The aim was to find, among 10 point defects in crystals that contain nitrogen, one whose defect formation energy is 8.4 eV to within 0.2 eV, calculating candidates one after another with MACE-MPA-0 in MACE 0.3.16. The outward shift of the neighbours of every candidate is available from earlier calculations and is collected here.

```
candidate	crystal structure	defect	mean outward shift of neighbours (Å)
Zr2Hf2N3	R3m	N vacancy (next to 6 Zr), −0.8% biaxial strain in the (0001) plane, cell of 27 atoms	0.024
Zr2Hf2C3N	R3m	C vacancy (next to 6 Hf), cell of 31 atoms	0.075
Sc2GaInN4	P3m1	Ga-on-In antisite, cell of 32 atoms	-0.165
SiGe3Sn2N8	R3m	Sn-on-Ge antisite, cell of 28 atoms	0.091
Ga5InN6	R3	N vacancy (site 3 of 4), cell of 23 atoms	-0.116
Al7GaN8	Pmm2	Al vacancy (site 2 of 5), cell of 31 atoms	0.457
Si2GeN4	I-42d	Ge-on-Si antisite, cell of 28 atoms	0.091
Hf3Ti2NbN6	Amm2	Hf vacancy (site 3 of 3), cell of 23 atoms	0.062
Al2B3N5	C2	N vacancy (site 1 of 3), cell of 29 atoms	0.114
Al2PN	P3m1	N-on-P antisite, cell of 36 atoms	-0.291
```

The choice is guided by earlier results for point defects in crystals that contain nitrogen, in which a larger outward shift of the neighbours mostly came with a higher defect formation energy.

1. A first calculation for the N vacancy in Ga5InN6 yields a defect formation energy of 2.6 eV.
2. The value is below the target, and the next candidate therefore has a larger outward shift of the neighbours. For the Al vacancy in Al7GaN8, with 0.457 Å, the result is 8.3 eV.

This is within the tolerance, so the crystal sought has been found after two runs.